# Screening crystals of space group Pm-3m for a target Young's modulus

Among 14 crystals of space group Pm-3m, one with a Young's modulus of 64.0 GPa (tolerance 10.0 GPa) is sought. Candidates are calculated one after the other with PET-OMAD-S in UPET. The table below gives the volume per atom of the candidates, as obtained in earlier calculations.

```
candidate  volume per atom (Å³)
RbAg3Br4                  26.70
La4PN3                    20.77
Ta3AlC                    15.23
Mg8SiSn3                  24.37
Sc3GaN4                   10.80
Na3LiH4                   12.48
YTi3N4                    10.56
CaCd3O4                   13.08
CaMg3O4                   10.64
Sc4S3N                    15.53
Sc3PbC                    18.29
Li8Te3S                   20.38
Te                        31.12
Sc3AlN4                   10.55
```

For crystals of space group Pm-3m, previous results indicate that the Young's modulus is mostly lower where the volume per atom is larger. This trend is used to choose candidates.

A first calculation, for Te, yields 17.9 GPa. To bring the value up, we go to a smaller volume per atom. The candidate RbAg3Br4, at 26.70 Å³, gives 26.4 GPa. The result lies below the target. We therefore move to a smaller volume per atom and calculate Mg8SiSn3 (24.37 Å³), which yields 65.1 GPa. Since this is within the tolerance of the target, no further crystals need to be examined.